The target is a volume per atom of 15.22 Å³ for WMo (Cmme), with a tolerance of 0.03 Å³. Runs with LDA in SIESTA 5.4.2 are made at different values of the biaxial strain in the (001) plane until it is met. No settings other than -1.6, -0.8, 0, +0.8 and +1.6 % can be run.

At 0 %, the first calculation gives 15.33 Å³. So far the value is too high. The relevant fact is that stretching a crystal usually gives it more volume. Accordingly, -0.8 % is tried next. Its result is 15.20 Å³. This result is within the tolerance. No further run is needed. Interpolation between the calculated points gives about -0.677 % for a value of exactly 15.22 Å³.